Using FLEUR MaX-R8.1 at the WC level, we search for the biaxial strain in its plane at which the band gap of VSbC2 (single layer) equals 0.587 eV within 0.005 eV. Prior to these calculations, all structures had been relaxed using PBE. The available runs are restricted to settings of -1.2, 0, +1.2 and +2.4 %.

An initial calculation at +2.4 % yields 0.518 eV.

A result that is too low at the outermost setting leaves only one direction open. The subsequent run therefore used 0 %, for which the value was 0.585 eV.

The value thus meets the target of 0.587 eV within the stated tolerance, and the search ends here after two runs.